Here the goal is a density of 8.390 g/cm³ for RuSe2 (Pa-3), within 0.010 g/cm³, and the setting to vary is pressure. All runs use PBEsol in Quantum ESPRESSO 7.5. Runs were only possible at 0, 1.5, 3, 4.5 and 6 GPa, so the answer is limited to those points.

Starting at 0 GPa, the result is 8.317 g/cm³.
Here the physics helps: pressure raises the density. With the current value too low, the search moves to 3 GPa, giving 8.466 g/cm³.
Drawing a straight line through the last two points puts the target near 1.5 GPa. At 1.5 GPa, the closest setting available, the result is 8.393 g/cm³.
With that, the target is met within tolerance and no further runs are needed.